# Mean nearest-neighbour distance of ScAl2InN4 (P2/m) as a function of biaxial strain in the (001) plane, and where it meets the target

The question here is at which biaxial strain in the (001) plane the mean nearest-neighbour distance of ScAl2InN4 (P2/m) reaches 2.1502 Å, within 0.0020 Å. I answered it with PBE calculations in VASP. I should say that runs are possible at -2, -1, 0, +1 and +2 % and at nothing in between.

I started at 0 %, which gave 2.1251 Å.

Up to now the value is too low. It is known that stretching a crystal usually moves its atoms apart. Following that, the search moves on to +1 %, where the result is 2.1370 Å.

Going by a straight line through the last two points, the target should be reached near +2.1 %. The nearest available setting, +2 %, gave 2.1490 Å.

This result is close enough to 2.1502 Å, so no further runs are needed. The search took three runs in total.